Tuning the density of SiGe3Sn2N8 (Cm) by strain along [001] under uniaxial stress

To pin down the strain along [001] under uniaxial stress at which SiGe3Sn2N8 (Cm) had a density of 6.515 g/cm³, within 0.009 g/cm³, a series of PBEsol runs was made in VASP. Only a fixed set of settings was available for the simulations: -2.4, -1.2, 0, +1.2 and +2.4 %.

The search began at 0 %, which gave 6.563 g/cm³. The value so far was too high. Since stretching a crystal usually lowers its density, the next run used +1.2 %, which gave 6.520 g/cm³. This matched 6.515 g/cm³ closely enough, and the search was complete.